Using WC in Quantum ESPRESSO 7.5, I search for the biaxial strain in its plane at which the electron affinity of SnSe (single layer) equals 3.56 eV, within 0.01 eV. Before these calculations, I relaxed the crystal structures with PBE. I can only run the calculation at the following settings: -0.75, 0, +0.75 and +1.5 %.

I begin at 0 %, which gives 3.61 eV.

The value is too high. With only one run I cannot tell in which direction to move, so I try -0.75 % next and obtain 3.56 eV.

This is within the tolerance, so the search ends here.